### The mean nearest-neighbour distance of HfPtBi (I4mm) as a function of thickness of a film with (110) faces

The aim was to find the thickness of a film with (110) faces at which HfPtBi (I4mm) has a mean nearest-neighbour distance of 2.83 Å, to within 0.01 Å, using SevenNet-0 calculations in SevenNet 0.13.0. Calculations are available only at 4.8, 7.2, 9.7 and 12.1 Å, so the answer is limited to these settings.

Starting at 9.7 Å, we obtain 2.80 Å. This is too low, and since one run does not show which way to go, we made a second run at 12.1 Å, which gives 2.82 Å. The target, 2.83 Å, is thus reached within the tolerance after two runs, and the search ends.